# Screening crystals of space group P-4m2 that contain phosphorus for a target elastic constant C11

Sought is the one among 9 crystals of space group P-4m2 that contain phosphorus whose elastic constant C11 equals 132.89 GPa within 4.00 GPa. Each candidate is calculated in turn with LDA using CP2K.

From earlier calculations, the mean nearest-neighbour distance of every candidate is already known, as listed below.

```
candidate  mean nearest-neighbour distance (Å)
Al2PN                                   2.0754
In4Sb3P                                 2.7112
InBP2                                   2.1976
AlIn3P4                                 2.4649
ZrTiCo2P2                               2.3596
Ga2SbP                                  2.4413
AlGa3P4                                 2.3417
Ga2PN                                   2.0887
In2PN                                   2.2813
```

Since earlier results for crystals of space group P-4m2 that contain phosphorus show a lower elastic constant C11 mostly where the mean nearest-neighbour distance is larger, the candidates are chosen with this in mind.

First comes Ga2PN, whose elastic constant C11 comes out as 243.51 GPa. The next candidate, ZrTiCo2P2, has a larger mean nearest-neighbour distance (2.3596 Å), as the last result was too high. It gives 345.08 GPa. With ZrTiCo2P2, the result moved away from the target, so factors other than the mean nearest-neighbour distance play a part. The search goes on. The next candidate, In4Sb3P, has a larger mean nearest-neighbour distance (2.7112 Å), as the last result was too high. It gives 88.39 GPa. For AlIn3P4, chosen for its smaller mean nearest-neighbour distance of 2.4649 Å after a result that was too low, the calculation gives 133.21 GPa. The target of 132.89 GPa is met within the tolerance by this crystal, and no further candidates are needed.